# The density of AlB3P2N2 (R3m) as a function of pressure, with a search for a target value

I look for the pressure at which the density of AlB3P2N2 (R3m) comes to 3.16 g/cm³, within 0.01 g/cm³, using PBE in CP2K. My calculations cover 0, 3, 6 and 9 GPa and nothing else.

The run at 0 GPa comes first and gives 3.06 g/cm³.

The last result was too low. Since pressure raises the density, the target lies toward 6 GPa, and that run gave 3.16 g/cm³.

This falls within the tolerance, so I ended the search.